Finding the biaxial strain in the (0001) plane that gives GaGe2SbTe5 (P3m1) a target volume per atom

I wanted to find the biaxial strain in the (0001) plane at which GaGe2SbTe5 (P3m1) has a volume per atom of 27.837 Å³, give or take 0.050 Å³, and used rev-vdW-DF2 in VASP 6.6.1 to get there. Keep in mind that I can only compute at -2.4, -1.6, -0.8 and 0 %.

I started at 0 % and got 28.394 Å³.

So far the value is too high. We know that stretching a crystal usually gives it more volume, so the next setting I tried was -1.6 %. It gave 27.968 Å³.

Fitting a straight line to the last two points puts the target near -2.09 %, so I ran the closest available setting, -2.4 %, and got 27.727 Å³.

Between the neighbouring settings -2.4 % and -1.6 %, the result crosses 27.837 Å³, yet both miss the tolerance. The best I have is -2.4 %, at 27.727 Å³. If you draw a straight line between the two, it reaches 27.837 Å³ at about -2.03 %.

I've put every run from above into the table below, in chronological order.

| strain (%) | volume per atom (Å³) |
|---|---|
| 0 | 28.394 |
| -1.6 | 27.968 |
| -2.4 | 27.727 |